## Ga2TeSe (P6_3mc): reaching a set density by adjusting biaxial strain in the (0001) plane

I am looking for the biaxial strain in the (0001) plane at which the density of Ga2TeSe (P6_3mc) comes to 5.16 g/cm³ (within 0.02 g/cm³), using PBE+D3(BJ) in VASP. My runs are restricted to -3, -1.5, 0, +1.5 and +3 %.

I started at 0 %, which gives 5.27 g/cm³. The value so far was too high. Since stretching a crystal usually lowers its density, I moved to +1.5 %, on the side this points to, and obtained 5.17 g/cm³. This is within the tolerance, so I stopped the search after two runs.